# MoTeSe (R3m): finding the biaxial strain in the (0001) plane that gives the wanted volume per atom

Using MACE-MPA-0+D3(BJ) in MACE, I searched for the biaxial strain in the (0001) plane at which MoTeSe (R3m) has a volume per atom of 22.89 Å³, to within 0.04 Å³. The available runs cover 0, +1, +2 and +3 % and nothing in between.

Starting at +2 %, I obtain 22.61 Å³.

With the value too low, I used what is known from physics: stretching a crystal usually gives it more volume. That pointed me to +3 %, and the run gave 22.87 Å³. That is within the tolerance, so I ended the search here after two runs.